The task is to set the biaxial strain in the (0001) plane so that the Debye temperature of MgGeN2 (R-3m) is 735 K, give or take 6 K. We use PBEsol calculations in Quantum ESPRESSO. Only the following settings are possible for the runs: -1.5, 0, +1.5 and +3 %.

We begin with a run at 0 %. It gives 819 K. The result is too high. One run is not enough to show the direction. So we also run at −1.5 %, which gives 855 K. The last two runs give a linear estimate of about +3.5 %. The nearest available setting is +3 %. It gives 735 K. This is within the tolerance of the target, so the search ends.